Among 15 crystals that contain nitrogen, we look for one whose minimum direct gap equals 8.328 eV within 0.100 eV. SIESTA calculates the minimum direct gap at the WC level for one candidate at a time. The structures are relaxed with PBE first and then used as they are. The mean atomic mass is known beforehand for each candidate:

| candidate | structure | mean atomic mass (u) |
|---|---|---|
| ZrSi2N4 | Pm | 29.06 |
| Sc2AlN3 | P-3m1 | 26.49 |
| Si3N4 | P6_3/m | 20.04 |
| Sc3AlN4 | C2/m | 27.23 |
| Si2GeN4 | Pm | 26.40 |
| GaAlN2 | R3m | 31.18 |
| ZrSi5N8 | Pm | 24.55 |
| BN | wurtzite | 12.41 |
| YAlGaN3 | P2_1 | 37.94 |
| YScAlN3 | P2_1 | 33.81 |
| GaAlN2 | Pmn2_1 | 31.18 |
| HfSi2N4 | Pm | 41.53 |
| YAlBN3 | P2_1 | 28.12 |
| Y3AlN4 | C2/m | 43.72 |
| TaNbN2 | C2 | 75.47 |

The choice draws on earlier results for crystals that contain nitrogen: where the mean atomic mass is higher, the minimum direct gap is mostly smaller. The first calculation, for YAlBN3, returns a minimum direct gap of 1.639 eV. That is too low, so the next candidate has a lower mean atomic mass: BN, at 12.41 u. It gives 8.316 eV. That value meets the target, which identifies this crystal and ends the search.